Finding the biaxial strain in the (001) plane that gives GeO2 (P4_12_12) a chosen density

The question is which biaxial strain in the (001) plane brings the density of GeO2 (P4_12_12) to 3.49 g/cm³, within 0.01 g/cm³. Calculations with MACE-MPA-0 in MACE 0.3.16 answer it. The available settings are -1, 0, +1 and +2 %. No others can be run.

Starting at 0 % yields 3.60 g/cm³. The value so far is too high. It is known that stretching a crystal usually lowers its density. This points to +1 %. The run there gave 3.54 g/cm³. Fitting a straight line to the last two points puts the target at about +1.8 %. The run at +2 %, the nearest option, gives 3.48 g/cm³. This is within the tolerance. The search ends.